# Adjusting biaxial strain in the (001) plane to reach a set minimum direct gap for BiO2 (C2/c)

Task: find the biaxial strain in the (001) plane at which the minimum direct gap of BiO2 (C2/c) reaches 1.35 eV, within 0.01 eV. Calculations use r2SCAN+rVV10 in VASP. All structures were first relaxed with r2SCAN and then used as input. The available settings are limited to 0, +1, +2 and +3 %, and no runs are possible in between.

The first run, at +1 %, gives 1.54 eV. This is too high, and the direction is not yet known. A second run at +2 % gives 1.44 eV.

By a linear estimate the target lies at about +2.9 %. The nearest setting, +3 %, is run next and gives 1.35 eV. The search ends here, since the result is close enough to the target. Total: three runs.